The question is which of 8 crystals with the antifluorite structure reaches a volume per atom of 18.61 Å³, within 0.50 Å³. Each candidate is calculated in turn, with RPBE in VASP. The candidates, with their known mean atomic mass:

| candidate | mean atomic mass (u) |
|---|---|
| Li2S | 15 |
| In2Au | 142 |
| Al2Cu | 39 |
| Li2O | 10 |
| Be2C | 10 |
| Li2Se | 31 |
| Mg2Si | 26 |
| Al2Au | 84 |

The choice uses a trend seen before in crystals with the antifluorite structure. Crystals of this kind with a higher mean atomic mass mostly have a larger volume per atom. First candidate: Al2Cu. Its volume per atom comes out at 16.53 Å³. The last result is too low, so the search moves to a higher mean atomic mass. Al2Au (84 u) gives 18.85 Å³. It meets the target of 18.61 Å³ within the tolerance. The search stops after two runs.